The goal is to find, among 12 films with (11-20) faces that contain antimony, a crystal with an ionisation energy of 4.760 eV. A deviation of 0.020 eV is accepted. The ionisation energy of each candidate is computed separately with PBE in SIESTA 5.4.2. All calculations start from structures that PBEsol had already relaxed. The candidates and their band gaps, known from earlier calculations, are shown in the table below.

| candidate | crystal structure | film | band gap (eV) |
|---|---|---|---|
| In3SbAsP(11-20) | P3m1 | 4.4 Å | 1.61 |
| In2SbAs(11-20) | R3m | 4.5 Å | 1.42 |
| GaSb(11-20) | wurtzite | 10.8 Å | 0.95 |
| AlGaSbAs(11-20) | – | 8 Å, Sb at the surface | 0.53 |
| GaIn4Sb3As2(11-20) | R3m | 6.7 Å | 0.28 |
| Ga3Sb2As(11-20) | P3m1 | 8.5 Å | 0.79 |
| GaAlSb2(11-20) | R3m | 10.9 Å | 0.53 |
| GaInSb2(11-20) | P3m1 | 8.9 Å | 1.03 |
| GaInSbP(11-20) | P3m1 | 8.4 Å | 1.01 |
| GaIn4Sb2P3(11-20) | R3m | 8.5 Å | 1.01 |
| GaInSbN(11-20) | R3m | 3.9 Å | 1.57 |
| Al2Ga2InSb5(11-20) | R3m | 4.4 Å | 1.29 |

Earlier results for films with (11-20) faces that contain antimony show that those with a larger band gap mostly have a higher ionisation energy. This trend guides the choice of candidates.

The calculation for In2SbAs(11-20) comes first. It yields 4.822 eV. This is too high. A crystal with a smaller band gap is next: Al2Ga2InSb5(11-20), with 1.29 eV. It gives 4.773 eV. This is the crystal that was looked for. No further candidates need to be checked.